### Tuning the minimum direct gap of AlAgS2 (P3m1) by strain along [0001] under uniaxial stress

For AlAgS2 (P3m1), the strain along [0001] under uniaxial stress is varied until the minimum direct gap is within 0.020 eV of 2.203 eV. The runs use r2SCAN in VASP. No runs can be made at settings other than -0.75, 0, +0.75 and +1.5 %.

A first run at 0 % yields 2.397 eV. The value is too high. A single run gives no direction, so a second run follows at −0.75 %, giving 2.491 eV. The last two runs define a straight line that meets the target at about +1.55 %. Running at the nearest available setting, +1.5 %, gives 2.190 eV. This run is within the tolerance. No further settings are tried.

The table below lists all runs described above in the order they were performed.

```
strain (%)  minimum direct gap (eV)
0                             2.397
−0.75                         2.491
1.5                           2.190
```